We look for the strain along [110] under uniaxial stress at which LiMgP (half-Heusler) has a volume per atom of 17.90 Å³, within 0.01 Å³, and run r2SCAN calculations in VASP 6.6.1 to find it. The workflow accepts only -0.5, 0, +0.5 and +1 % as settings, so the answer has to come from this list.

The first run, at 0 %, gives 17.85 Å³. The current value is too low. Physics tells us that stretching a crystal usually gives it more volume. On that basis we pick +1 % next and get 17.97 Å³.

A straight line through the last two runs reaches the target at about +0.42 %. The nearest available setting is +0.5 %, which gives 17.91 Å³. This meets the target of 17.90 Å³ within the tolerance, which ends the search after three runs.

For reference, the next table shows each run from this page in the order in which it was made.

| strain (%) | volume per atom (Å³) |
|---|---|
| 0 | 17.85 |
| 1 | 17.97 |
| 0.5 | 17.91 |